The aim is to find the biaxial strain in the (0001) plane at which the minimum direct gap of Ga4C3 (R-3m) reaches 1.405 eV, within 0.010 eV. This is determined with r2SCAN calculations in the unnamed plane-wave code. Runs are available at -1.6, -0.8, 0, +0.8 and +1.6 % and at no intermediate or further settings.

A first run at -0.8 % results in 1.531 eV. Too high a value was obtained. With only one run the direction is unknown, so a second one is done at -1.6 %. It gives 1.565 eV. From the last two runs, a linear estimate gives roughly +2.16 %. The next run is therefore at +1.6 %, the nearest possible setting, and gives 1.318 eV. A linear estimate based on the last two runs gives +0.47 %. This is rounded to the nearest available setting, +0.8 %, which gives 1.404 eV. The result is within the tolerance, which ends the search. In total, four runs were needed.